At which biaxial strain in the (100) plane does the band gap of BaSn2PbO6 (Amm2) come to 3.20 eV, within 0.03 eV? We answer this with HSE06@PBE calculations in GPAW 26.7.0. We take the crystal structures as relaxed with r2SCAN and do not relax them again. Runs are available at -4.5, -3, -1.5 and 0 % and at no other setting.

We start at 0 % and obtain 2.65 eV. With the first run at an end setting already too low, the search continues in the one direction left open. It tries −3 % and obtains 3.03 eV. A straight line through the last two runs reaches the target at about −4.3 %. The nearest available setting, −4.5 %, gives 3.19 eV. That meets the target of 3.20 eV within the tolerance, and the search stops after three runs.

The table that follows summarizes the runs above, ordered as we make them.

| strain (%) | band gap (eV) |
|---|---|
| 0 | 2.65 |
| −3 | 3.03 |
| −4.5 | 3.19 |